## Search among crystals that contain zirconium for a set effective electron mass

We search 12 crystals that contain zirconium for an effective electron mass of 0.579 mₑ, allowing 0.030 mₑ. The effective electron mass of each candidate is computed separately with SCAN in VASP. Structures used here come from earlier relaxations with r2SCAN.

Known values of the band gap, from earlier calculations, are as follows:

```
candidate,structure,band gap (eV)
ZrSi2GeO8,P3m1,4.7
ZrSi4Sn3S2O14,Pm,1.8
Ba4ZrTiSn2O12,I4/mmm,2.7
Ba3Zr2HfO9,P4/mmm,3.8
ZrGeO4,P-4m2,1.6
ZrHf2SiO8,P2,4.2
ZrHfGe2O6,Amm2,2.8
ZrSiO4,Pmma,4.6
MgZrAl2O6,R32,4.4
ZrHfGe2O8,Amm2,1.5
SrCaZr2O6,P4/mmm,3.9
ZrSi2SnSO7,Cm,2.2
```

The choice is guided by earlier results for crystals that contain zirconium: where the band gap is larger, the effective electron mass is mostly larger as well. First, ZrHf2SiO8: the result is 0.925 mₑ. To bring the value down, the next candidate has a smaller band gap. This is ZrSi2SnSO7 at 2.2 eV, giving 0.571 mₑ. ZrSi2SnSO7 meets the target with 0.571 mₑ, after two runs.